### Which of the films with (11-20) faces has the required electron affinity

Using HSE06 in VASP 6.6.1, we calculate the electron affinity of 10 films with (11-20) faces one by one until we find a value within 0.05 eV of 3.32 eV. Before these calculations, all structures had been relaxed with LDA. Earlier calculations give the following values of band gap for the candidates:

\begin{tabular}{lrrr}
\hline
candidate & crystal structure & film & band gap (eV) \\
\hline
ScInCu2O4(11-20) & P-3m1 & 8.1 Å & 1.677 \\
InGaZnO4(11-20) & R3m & 4.9 Å & 2.660 \\
In3AsP2(11-20) & P3m1 & 4.2 Å & 2.339 \\
GaInAsP(11-20) & R3m & 6.1 Å & 0.882 \\
CdHgSeS(11-20) & R3m & 8.4 Å & 1.928 \\
Hg3TeS2(11-20) & P3m1 & 8.5 Å & 1.448 \\
Mg4Se3S(11-20) & R3m & 10.3 Å & 3.879 \\
Zn2AsBr(11-20) & R3m & 8.1 Å & 2.108 \\
ScAlN2(11-20) & P-6m2 & 7.0 Å & 2.071 \\
Al2BiAs(11-20) & R3m & 8.4 Å & 1.208 \\
\hline
\end{tabular}

In earlier results for films with (11-20) faces, candidates with a larger band gap mostly showed a smaller electron affinity. That trend guides the selection here.

The first candidate is Zn2AsBr(11-20), and its electron affinity comes out at 3.57 eV. Too high. We move to a crystal with a larger band gap, namely In3AsP2(11-20) (2.339 eV), which gives 3.30 eV. This crystal falls within the tolerance of the target, so the search ends with it.